Calculations with PBE in VASP are used to find the pressure for which Sr2Zr2P3Cl3 (Amm2) attains a density of 3.820 g/cm³, to within 0.010 g/cm³. The settings considered here are restricted to 0, 0.5, 1 and 2 GPa.

The first run, at 0 GPa, yields 3.687 g/cm³. It is known that pressure raises the density. With the current value too low, the calculation was therefore repeated at 1 GPa, which yielded 3.820 g/cm³. The result is therefore sufficiently close to the target of 3.820 g/cm³, and no further runs were needed.